Here the question is which of 9 iridium-doped crystals reaches a maximum gap near the Fermi level of 0.433 eV, within 0.050 eV. We answer it by calculating one candidate after another with PBEsol in VASP 6.6.1.

For each candidate, earlier calculations already provide the distance to the site's neighbours. The following table summarises these values.

| candidate | crystal structure | defect | mean distance to neighbours (Å) |
|---|---|---|---|
| MgTa2O6 | P4_2/mnm | Ir-doped, cell of 36 atoms | 1.98 |
| TaRuSb | half-Heusler | Ir-doped, cell of 24 atoms | 2.68 |
| ZrPtGe | half-Heusler | Ir-doped, cell of 24 atoms | 2.63 |
| LuScTa2O8 | P2 | Ir-doped, cell of 24 atoms | 1.98 |
| MgNb2O6 | P-42_1m | Ir-doped, cell of 36 atoms | 1.97 |
| RuAs2 | Pnnm | Ir-doped, cell of 24 atoms | 2.48 |
| OsAs2 | Pnnm | Ir-doped, +0.5% biaxial strain in the (010) plane, cell of 24 atoms | 2.49 |
| LuYTa2O8 | C2 | Ir-doped, cell of 24 atoms | 1.94 |
| PtN2 | Pa-3 | Ir-doped, cell of 24 atoms | 2.05 |

For iridium-doped crystals, earlier results link a larger distance to the site's neighbours to a smaller maximum gap near the Fermi level in most cases, and the search relies on this link.

For the first candidate, Ir-doped MgNb2O6, the calculation gives 0.978 eV. That is too high, so the next candidate has a larger distance to the site's neighbours: Ir-doped RuAs2, at 2.48 Å. It gives 0.414 eV. The search therefore ends with this crystal, after two runs.